## Which of the crystals of space group Pmn2_1 has the density we want

Among 11 crystals of space group Pmn2_1, I searched for one with a density of 12.90 g/cm³, within 0.30 g/cm³. The calculations used PBEsol in VASP, one candidate per run. For all candidates, the mean atomic mass is known beforehand:

| candidate | mean atomic mass (u) |
|---|---|
| IrRuGe2 | 109.64 |
| CoAuSiGe | 89.15 |
| Pd2SiSn | 89.91 |
| Zr2AlSb | 82.80 |
| MgZnSe2 | 61.91 |
| OsSnS | 113.67 |
| AgAsF4 | 43.13 |
| CoPtB2 | 68.91 |
| FePCl | 40.76 |
| Ag3Au3Sn2 | 143.99 |
| In2SeS | 85.17 |

Earlier results tell us something about crystals of space group Pmn2_1. When the mean atomic mass is higher, the density is mostly higher too. I relied on that. The search began with In2SeS. That gives 5.81 g/cm³. The value is too low. Next came Ag3Au3Sn2, with a higher mean atomic mass of 143.99 u. That gives 12.96 g/cm³. That matches the target of 12.90 g/cm³. The search ends with this crystal, after two runs.